At which pressure does the lattice parameter c of Sn6O (P-31m) reach 5.368 Å, within 0.009 Å? Calculations with SevenNet-0 in SevenNet 0.13.0 answer this. The choice of setting is limited to 0, 2, 4 and 8 GPa.

Start at 0 GPa. The result is 5.466 Å. So far the value is too high. Since pressure usually shortens the lattice parameters, we move to 2 GPa. The result is 5.411 Å. A linear estimate from the last two runs gives about 3.6 GPa. The closest setting we can use is 4 GPa. The result is 5.365 Å. This is within the tolerance. The search ends.